An ionisation energy of 6.40 eV, within 0.08 eV, is the target of this search among 13 films that contain selenium. For each candidate, the ionisation energy is obtained from a separate HISS calculation in the unnamed plane-wave code. These calculations were performed on structures that had already been relaxed at the HSE06 level.

The band gap of each candidate, known from earlier calculations, is listed below.

| candidate | crystal structure | film | band gap (eV) |
|---|---|---|---|
| Zn3Hg2Se5(100) | Imm2 | 8.2 Å | 2.39 |
| Ag2SeO4(001) | Fddd | 6.3 Å | 4.04 |
| CdSn4Se5(110) | I4/m | 13.2 Å | 1.06 |
| SrAlGaSe4(100) | P4/nbm | 11.5 Å | 3.48 |
| Pb7Se2S5(110) | C2/m | 8.2 Å | 1.88 |
| Mg2ZnCdSe4(100) | I-42m | 11.8 Å | 1.85 |
| Ag2SiSe3(100) | Cmc2_1 | 12.0 Å | 2.58 |
| Ba2HfSe4(100) | I4/mmm | 10.2 Å | 2.28 |
| Zn2Cd2SeS3(11-20) | R3m | 10.0 Å | 3.10 |
| ZnInAsSe(11-20) | R3m | 12.5 Å | 2.05 |
| Mg2CdSeS2(100) | Cmc2_1 | 12.3 Å | 4.02 |
| Cd2SeS(110) | I-42d | 6.3 Å | 2.89 |
| La2SeNF(110) | C2/m | 15.1 Å | 3.37 |

The choice of candidates is guided by earlier results for films that contain selenium, in which a larger band gap mostly goes with a higher ionisation energy.

For ZnInAsSe(11-20), the first candidate, the calculated ionisation energy is 5.91 eV. The last result falls short of the target. A candidate with a larger band gap is therefore calculated: Zn3Hg2Se5(100) (2.39 eV), which yields 6.43 eV. This is within the tolerance around the target of 6.40 eV, so this crystal is the one sought. The search is ended after two runs.